We want a crystal with a formation energy of -0.3347 eV/atom, within 0.0100 eV/atom, from a list of 10 crystals that contain antimony. Method: PBE+D3, program: GPAW, one candidate per run. Earlier calculations give the volume per atom for all candidates, collected in this table.

```
candidate,structure,volume per atom (Å³)
Ga4Bi2SbP,I-42m,28.35
Al4SbAs2P,Pm,23.92
In3SbP2,P3m1,28.73
AlGaSbAs,P3m1,26.46
Al4SbAs3,Amm2,24.70
Ga4SbAs2P,I-42m,24.12
GaInSbAs,P3m1,29.02
BiSb,zinc blende,44.06
In2SbP,P-4m2,30.22
Al3SbP2,P3m1,23.30
```

Earlier results for crystals that contain antimony show that those with a larger volume per atom mostly have a higher formation energy, which helps pick the next candidate. We started with In2SbP. Its formation energy comes out at -0.1530 eV/atom. Since the value exceeds the target, the next candidate is Al4SbAs3, whose volume per atom is smaller at 24.70 Å³. Its result is -0.3716 eV/atom. From a straight line through the last two results, we'd want a volume per atom near 25.63 Å³. AlGaSbAs comes nearest (26.46 Å³) and gives -0.2283 eV/atom. Search closed after three runs without a hit. Going by the results so far and the rule we used to steer the search, the crystal we want should have a volume per atom between 24.70 Å³ and 26.46 Å³, but none of the remaining candidates falls in that window. The closest was Al4SbAs3, at -0.3716 eV/atom.